The question was at which share of Al replaced by Ga the Debye temperature of Al3InO6 (R3) would be 504.7 K, with a tolerance of 10.0 K. It was answered by runs with SevenNet-l3i5 in SevenNet. Calculations could be carried out only at 0, 33.3, 66.7 and 100 %.

The first run, at 0 %, gave 715.1 K. The value from the first run was too high, and that run had already used a setting at the limit of the range. This left settings on one side only. The run with 66.7 % gave 560.9 K. From the last two runs, a linear estimate placed the target at roughly 91 %. The nearest setting available was 100 %, which gave 507.9 K. The result lay within the tolerance around the target of 504.7 K, so no further run was made.